Let's find a crystal among 12 crystals of three elements whose Young's modulus is 73.4 GPa, within 7.0 GPa. We run MACE with MACE-MPA-0+D3(BJ) on one candidate at a time. The table below lists the formation energy for each candidate, taken from earlier calculations.

```
candidate  structure  formation energy (eV/atom)
LuYO3           P3m1                       −3.81
Zn3SeS2         C222                       −0.63
Hg4Te3Se         R3m                       −0.11
Ga2TeSe        P-6m2                       −0.45
MoSnS4         P-6m2                       −0.53
YNbO4           P2_1                       −3.22
GeSn3Se8        P2/m                       −0.35
GaB3N4         P-43m                       −0.87
GaInO3           R-3                       −1.92
Sb4Te3Se3        P-1                       −0.20
AlInS3           R32                       −0.88
Sr2Ta2O7       Fd-3m                       −3.22
```

We can use a trend from earlier results: among crystals of three elements, when the formation energy goes up, the Young's modulus mostly goes down. So when the Young's modulus should be lower, we pick a candidate whose formation energy is higher.

We start with GeSn3Se8, and its Young's modulus comes out as 38.5 GPa. With the value below the target, Zn3SeS2 is tried next for its lower formation energy of −0.63 eV/atom. The result is 89.1 GPa. Linearly, the last two results point to a formation energy near −0.54 eV/atom. The closest candidate still open is MoSnS4 at −0.53 eV/atom, which gives 75.8 GPa. That settles it: this is the crystal we were looking for, found after three runs.